Problem: among 11 crystals that contain lead, find one with a minimum direct gap within 0.200 eV of 5.831 eV. Method: PBE0@PBE, in GPAW, calculating one candidate after another. The structures were not relaxed with the same method: that step was done earlier with PBE.

For each candidate, the mean atomic mass is known in advance. It is listed here.

| candidate | structure | mean atomic mass (u) |
|---|---|---|
| Pb8Te3Se3S2 | Pm | 146 |
| Na2Pb2I3Cl3 | P-4m2 | 95 |
| Tl2SnPbI6 | P4/mmm | 150 |
| SnPbCl4 | R-3m | 78 |
| Ca3PbF8 | Pm-3m | 40 |
| ZrPbSeO2 | P4mm | 82 |
| Ba3PbF8 | Pm-3m | 64 |
| CdPbTeSe | P3m1 | 132 |
| SrPbCl4 | R-3m | 73 |
| RbPbI2Br | P4/mmm | 125 |
| BaSr2Hf4PbO12 | I4/mmm | 71 |

Since earlier results for crystals that contain lead show the minimum direct gap mostly falling as the mean atomic mass rises, we choose candidates with this in mind.

For the first candidate, Na2Pb2I3Cl3, we obtain a minimum direct gap of 3.628 eV. We are below the target, so we move to BaSr2Hf4PbO12, with a lower mean atomic mass of 71 u. Its result is 5.868 eV. This crystal meets the requirement, and we stop here after two runs.